We now ask at which pressure the lattice parameter b of ZrTi3Si2Ge2 (Pm) reaches 3.5965 Å, to within 0.0050 Å, and we answer this with calculations using PBE in VASP 6.6.1. The only settings at which we can run the calculation are 0, 4, 8, 12 and 16 GPa.

Our first run is made at 0 GPa and returns 3.6965 Å.

To correct a value that is too high, we use the fact that pressure usually shortens the lattice parameters. It points to 8 GPa as the next setting, for which we find 3.6402 Å.

A linear estimate from the last two runs places the target near 14.2 GPa. The nearest setting we can use is 16 GPa, and there the calculation gives 3.5965 Å.

The result therefore lies close enough to the target of 3.5965 Å, and we stop after three runs.